## The pressure at which Al4In2BiAs4P (P3m1) reaches a target mean nearest-neighbour distance

At which pressure does the mean nearest-neighbour distance of Al4In2BiAs4P (P3m1) come to 2.4802 Å, within 0.0040 Å? Calculations with SevenNet-l3i5, run in SevenNet, are used to find out. Calculations are available only at 0, 1.5, 3, 4.5 and 6 GPa.

The search begins at 6 GPa, which gives 2.4634 Å. At this stage the result is too low. It is known that pressure usually brings the atoms closer together, so the search moved to 3 GPa, which gave 2.4986 Å. On a linear estimate from the two latest runs, the target lies near 4.6 GPa. The nearest setting is 4.5 GPa, giving 2.4804 Å. This lies within the tolerance, so the search ends here.